The question is which strain along [100] under uniaxial stress brings the band gap of Mg2ZnCdSe4 (Pm) to 1.53 eV, within 0.01 eV. Calculations with revPBE in GPAW answer it. Structure relaxation used a different method: PBE. The available settings are -2, -1, 0, +1 and +2 %. No others can be run.

Run one is at 0 %. It gives 1.63 eV.

The result lies above the target. With one point, the trend is unknown. The next run, at −1 %, gives 1.67 eV.

A straight line through the last two runs reaches the target near +2.5 %. The nearest available setting is +2 %. It gives 1.53 eV.

The value falls inside the tolerance. The search took three runs in all.